**Finding a crystal with a set band gap among crystals of three elements**

Here the question was which of 11 crystals of three elements reaches a band gap of 0.6 eV, to within 0.1 eV. The candidates were done one after another with LDA (VWN) in FLEUR MaX-R8.1. The crystal structures themselves had been relaxed beforehand with a different method, PBE. The table below gives the mean atomic mass of each candidate, which was known in advance.

```
candidate  structure  mean atomic mass (u)
Al4SbAs3       P-43m                 56.81
Li6CdO4     P4_2/nmc                 19.82
HfTiO4          Cmmm                 48.39
LiCoO2          R-3m                 24.47
RbNa3H4        Pm-3m                 19.81
Cu3AgPt          R3m                 98.72
Fe2CoPt          R3m                 91.43
Bi2SeO2       I4/mmm                105.79
MgFeCo2      Heusler                 49.50
GdMn2Ge2      I4/mmm                 82.48
MnFe2Co         C2/m                 56.39
```

Earlier results for crystals of three elements show that those with a higher mean atomic mass mostly have a smaller band gap. That gives a sensible way to choose which candidate to try.

1. Starting with LiCoO2, the calculated band gap is 0.8 eV.
2. The result is above the target. I therefore moved to a crystal with a higher mean atomic mass, namely HfTiO4 (48.39 u), which gives 2.0 eV.
3. The result for HfTiO4 moved away from the target, against the rule of thumb, so the mean atomic mass is not all that counts. The search goes on. We continue with Fe2CoPt, whose mean atomic mass is higher at 91.43 u, because the last result is too high. This yields 0.0 eV.
4. The last two results, joined by a straight line, reach the target at a mean atomic mass near 78.52 u. GdMn2Ge2 is the nearest remaining candidate, at 82.48 u, and comes out at 0.0 eV.
5. The value is too low. Going to a lower mean atomic mass leads to Al4SbAs3 at 56.81 u, which gives 0.6 eV.

This is close enough to the target of 0.6 eV, so the search ends here, after five runs.